Target mean nearest-neighbour distance of Sc3InN4 (C2/m) and the pressure that yields it

Calculations with PBE in VASP determine at which pressure the mean nearest-neighbour distance of Sc3InN4 (C2/m) comes to 2.228 Å within 0.001 Å. The available settings are limited to 0, 1.5, 3, 4.5 and 6 GPa.

We start at 0 GPa and obtain 2.244 Å. We know that pressure usually brings the atoms closer together. As the present value is too high, the search continues with 1.5 GPa and obtains 2.238 Å.

A straight line through the last two runs reaches the target at about 4.0 GPa. The nearest available setting is 4.5 GPa, which gives 2.228 Å. This lies within the tolerance of the target, and the search ends here.

We summarize all of these runs in the table below, listed in the order in which they ran.

```
pressure (GPa)  mean nearest-neighbour distance (Å)
0                                             2.244
1.5                                           2.238
4.5                                           2.228
```